Target minimum direct gap 0.709 eV, tolerance 0.100 eV, among 13 crystals that contain carbon. Calculations one candidate at a time, PW91 in FLEUR MaX-R8.1. Geometries come from an earlier relaxation with PBE. Listed below, the mean atomic mass of every candidate, known beforehand.

```
candidate          mean atomic mass (u)
SnC (wurtzite)                     65.4
TiSiC2 (P3m1)                      25.0
SiC (zinc blende)                  20.0
Lu3C2I (P-3m1)                    112.6
SiC (P3m1)                         20.0
BC2N (P222_1)                      12.2
SiC (P6_3mc)                       20.0
HfTiC2 (R3m)                       62.6
SiC2 (P3m1)                        17.4
TiSiC2 (R3m)                       25.0
SiC (wurtzite)                     20.0
Y3C2I (P-3m1)                      69.6
Sc3C2I (P-3m1)                     47.6
```

Guide for the search: in crystals that contain carbon, earlier results pair a higher mean atomic mass mostly with a smaller minimum direct gap.

Run 1: SiC2. Result 2.893 eV. A higher mean atomic mass should lower the result. Candidate HfTiC2 (62.6 u) gives 0.362 eV. A linear estimate through the last two points gives a mean atomic mass of about 56.4 u. Candidate Sc3C2I (47.6 u) is nearest and gives 0.654 eV. This crystal meets the target within tolerance, found after three runs. End of search.